The target is a minimum direct gap of 0.64 eV, within 0.07 eV, among 10 crystals that contain phosphorus. We evaluate the candidates singly with G0W0@PBE in VASP 6.6.1. A relaxation with PBEsol precedes these calculations and fixes the structures.

The table lists the mean atomic mass of each candidate, which is already known.

| candidate | structure | mean atomic mass (u) |
|---|---|---|
| Ga2B2PN3 | P3m1 | 29 |
| Al4Sb3P | Pmm2 | 63 |
| AlTlAsP | P3m1 | 84 |
| Al3InAs2P2 | P-4m2 | 51 |
| GaIn2P3 | P3m1 | 65 |
| Al2B2PN3 | Pm | 19 |
| Al2Ga2PN3 | Pm | 33 |
| YAlAsP | R3m | 55 |
| Al4SbAs2P | Pmm2 | 51 |
| BaIn2P2 | P6_3/mmc | 86 |

The search draws on earlier results for crystals that contain phosphorus, in which the minimum direct gap is mostly smaller where the mean atomic mass is higher.

Al4Sb3P comes first and gives 1.25 eV. Since the value lies above the target, we choose a higher mean atomic mass and calculate AlTlAsP (84 u), which gives 0.62 eV. This crystal is the one the search looks for, so it ends here.